This section determines, by PET-OMAD-S calculations in UPET 0.3.1, the share of Ta replaced by V for which the lattice parameter b of TaNbC2 (C2/m) is 3.0348 Å, within 0.0050 Å. Results may be obtained at 0, 33.3, 66.7 and 100 %, but not at intermediate or other settings.

The search begins at 66.7 %, where the result is 3.0775 Å. This value is too high, and a single run does not show which way to go. A second run is therefore made at 0 %, giving 3.1419 Å. The next run reverses direction, to 100 %, as the last step moved away from the target. It gives 3.0347 Å. The result 3.0347 Å at 100 % meets the target, and the search ends after three runs.